The question is which biaxial strain in the (001) plane brings the density of Cu5AgSn2 (Pmm2) to 9.165 g/cm³, within 0.010 g/cm³. Calculations with r2SCAN in the unnamed code answer it. Runs are possible only at -1.6, -0.8, 0, +0.8 and +1.6 %.

Starting at 0 % yields 9.228 g/cm³. The value so far is too high. It is known that stretching a crystal usually lowers its density. This points to +1.6 %. The run there gave 9.099 g/cm³. Fitting a straight line to the last two points puts the target at about +0.78 %. The run at +0.8 %, the nearest option, gives 9.162 g/cm³. The value falls inside the tolerance. The search took three runs in all.